# The volume per atom of FeCo2Ge (Heusler) as a function of pressure

This exercise finds the pressure giving FeCo2Ge (Heusler) a volume per atom of 11.47 Å³, within 0.03 Å³. All runs are CHGNet 0.3.0 calculations in the chgnet package. The calculations can be set up for the following settings and no others: 0, 2.5, 5, 7.5 and 10 GPa.

The first run, at 0 GPa, gives 11.75 Å³. The value so far is too high. Since pressure lowers the volume per atom, the next run uses 2.5 GPa. It gives 11.62 Å³.

A straight line through the last two points hits the target at about 5.4 GPa. At 5 GPa, the closest available, we obtain 11.45 Å³. With 11.45 Å³ at 5 GPa, the target of 11.47 Å³ is met after three runs.

The table gives each of these runs in the order in which they were carried out.

| pressure (GPa) | volume per atom (Å³) |
|---|---|
| 0 | 11.75 |
| 2.5 | 11.62 |
| 5 | 11.45 |